**Biaxial strain in the (001) plane required for a target maximum atomic spin moment of FeNi5Pt2 (P4/mmm)**

At which biaxial strain in the (001) plane does the maximum atomic spin moment of FeNi5Pt2 (P4/mmm) reach 2.86 μB, within 0.01 μB? Calculations with PBEsol in VASP 6.6.1 answer this. Calculations are available only at -1.5, -0.75, 0, +0.75 and +1.5 %.

The first run, at 0 %, gives 2.89 μB. This is too high, and one run does not show which way to go, so a second run follows at +1.5 %. It gives 2.92 μB. A linear estimate from the last two runs puts the target near -1.50 %. The closest setting available is -1.5 %, which gives 2.83 μB. By a straight line through the last two results, the target lies at about -0.50 %. Run at the nearest setting, -0.75 %: 2.86 μB. The result is within the tolerance, so the search stops here, after four runs.